The density of HgSe (zinc blende) as a function of the share of Se replaced by Te

At which share of Se replaced by Te does the density of HgSe (zinc blende) reach 7.39 g/cm³, within 0.01 g/cm³? We answer this with PBE calculations in VASP 6.6.1. The choice is restricted to the settings 0, 25, 50, 75 and 100 %, since runs are possible at these values only.

The first run, at 75 %, gives 7.43 g/cm³. The result lies above the target. To learn which way to go, we add a run at 100 %, which gives 7.39 g/cm³. That is within the tolerance, so the search stops here.